## Selecting from crystals of space group P3m1 by mean nearest-neighbour distance

The task: find one of 12 crystals of space group P3m1 whose mean nearest-neighbour distance is 1.93 Å, within 0.03 Å. We calculate candidates one by one with MACE-MPA-0 in MACE. The mean atomic mass of every candidate is already known. The table lists it.

```
candidate,mean atomic mass (u)
HfCrCN,64
MgCd2SnO4,54
Ta3NbC2,110
CaAlCuSb2,75
Al2In4PN5,51
BaSrCaMgGe2O8,40
Ir3Mo7,125
Ti2NbW3N6,69
Fe2NiIr,91
Ta4GeSnC4,96
Si5GeSn2,56
AlWN2,60
```

Among crystals of space group P3m1, a higher mean atomic mass mostly goes with a larger mean nearest-neighbour distance, as earlier results show. This guides our next pick.

We start with Ti2NbW3N6. The result is 2.17 Å.

Too high. Al2In4PN5 has a lower mean atomic mass, 51 u. Its result is 2.08 Å.

The result lies above the target. The next candidate needs a lower mean atomic mass. We take BaSrCaMgGe2O8 (40 u) and get 1.94 Å.

This is within the tolerance of the target, and the search stops after three runs.